A search through crystals that contain tantalum for a given density

There are 14 crystals that contain tantalum to choose from. We look for one with a density of 5.67 g/cm³, within 0.40 g/cm³. The density is calculated with PET-MAD-S 1.6 in UPET 0.3.1, one candidate at a time.

Each candidate comes with a known mean atomic mass. Here are the values.

| candidate | structure | mean atomic mass (u) |
|---|---|---|
| TaW7 | P2/m | 183.48 |
| TaVSe5 | Pm | 89.54 |
| TaVSe5 | P-1 | 89.54 |
| Ta3WMo2 | P4/mmm | 153.10 |
| TaVO5 | P4/nmm | 44.56 |
| HfTaN2 | P4/nmm | 96.86 |
| TaN | NiAs type | 97.48 |
| TaNbN2 | Pc | 75.47 |
| TaNbMo4 | Cmmm | 109.61 |
| Hf2TiTaSi8 | Pm | 67.54 |
| HfTa3C4 | P4/mmm | 96.17 |
| HfTa2NbC4 | R3m | 85.17 |
| TaAlO4 | C2/m | 45.32 |
| SrLi2Ta2S7 | I4/mmm | 57.32 |

Among crystals that contain tantalum, a higher mean atomic mass mostly goes with a higher density. This is known from earlier results. It guides the choice of candidates.

The first calculation is for TaNbMo4. It gives 11.08 g/cm³. The last result is too high. We therefore try Hf2TiTaSi8, whose mean atomic mass of 67.54 u is lower. This gives 7.36 g/cm³. By a straight line through the last two results, we need a mean atomic mass of about 48.43 u. TaAlO4 has 45.32 u, the nearest value left. Its result is 6.41 g/cm³. Too high. We move to a lower mean atomic mass and choose TaVO5 (44.56 u). The result is 5.62 g/cm³. The result is close enough to the target. This crystal is the answer.